At which strain along [100] under uniaxial stress does the transverse strain of InAgTeS (I2_12_12_1) reach 0.76 %, within 0.08 %? Runs with r2SCAN in GPAW answer this. The choice is limited to -2, -1, +1 and +2 %, since calculations are possible at these settings and at no others.

The search begins at +2 %, with a result of -0.78 %.

It is known that a crystal that is stretched in one direction usually shrinks across it. Because the current value is too low, the next run used +1 % and obtained -0.39 %.

A straight line through the last two runs reaches the target at about -1.9 %. The nearest available setting, -2 %, gives 0.78 %.

That result is within the tolerance, and the search stops after three runs.